This search concerns MnO2 (rutile) and its volume per atom. The target is 9.18 Å³, with a tolerance of 0.01 Å³. The setting to vary is the strain along [110] under uniaxial stress, and the runs use PBEsol in Quantum ESPRESSO. Calculations are available only at 0, +0.75, +1.5 and +2.25 %.

The first run is at 0 %. It gives 9.04 Å³. The current value is too low. From physics, stretching a crystal usually gives it more volume. The search therefore moves to +1.5 %. This run gives 9.13 Å³.

Drawing a straight line through the last two results gives about +2.33 % for the target. The nearest setting available is +2.25 %. It yields 9.18 Å³. That meets the target of 9.18 Å³. No further runs are needed.